# Adjusting biaxial strain in the (001) plane to reach a set in-plane stress in CsCl (CsCl type)

The aim was to find the biaxial strain in the (001) plane at which the in-plane stress of CsCl (CsCl type) reached 0.33 GPa, within 0.06 GPa. Calculations with PBEsol in Quantum ESPRESSO were used to answer this. Only the settings -1.5, -0.75, +0.75 and +1.5 % were available for the runs.

At -0.75 %, the first run gave -0.32 GPa. Because more stretching needs more tensile stress, a result that was too low indicated which side to search next. The workflow ran +1.5 % and obtained 0.61 GPa. From the last two runs, a linear estimate placed the target near +0.82 %. The nearest available setting, +0.75 %, gave 0.31 GPa. With the result within the tolerance around the target of 0.33 GPa, the search was complete after three runs.